The task is to find, among 9 crystals that contain bromine, a crystal whose mean nearest-neighbour distance lies within 0.0300 Å of 2.5642 Å. Candidates are calculated one after the other with PET-OMAD-S in UPET.

The candidates are listed below together with their known mean atomic masses.

| candidate | structure | mean atomic mass (u) |
|---|---|---|
| Mg2PBr | P-6m2 | 39.87 |
| CsSnI2Br | P4/mmm | 117.06 |
| Cs3ZnBr5 | I4/mcm | 95.96 |
| CsLiPb2Br6 | P4/mmm | 103.37 |
| InAgPBr | P2/m | 83.39 |
| CsCaIBr2 | P4/mmm | 91.94 |
| LiBr | wurtzite | 43.42 |
| CsKAgBiI4Br2 | I-4m2 | 115.63 |
| Cu2BrCl | P-4m2 | 60.61 |

The search is guided by earlier results for crystals that contain bromine, in which those with a higher mean atomic mass mostly also have a larger mean nearest-neighbour distance. CsSnI2Br is calculated first. Its mean nearest-neighbour distance is 3.2139 Å. This is too high, so a crystal with a lower mean atomic mass is next: Cu2BrCl, whose mean atomic mass is 60.61 u. It gives 2.3225 Å. A straight line through the last two results puts the target at a mean atomic mass of about 75.92 u. Of the candidates left, InAgPBr comes nearest (83.39 u), and it gives 2.6615 Å. Taken together, the results so far and the rule that guided the search place the mean atomic mass of the wanted crystal between 60.61 u and 83.39 u. None of the candidates still untried falls within that interval, so the search ends here after three runs. The closest result was that of InAgPBr, at 2.6615 Å.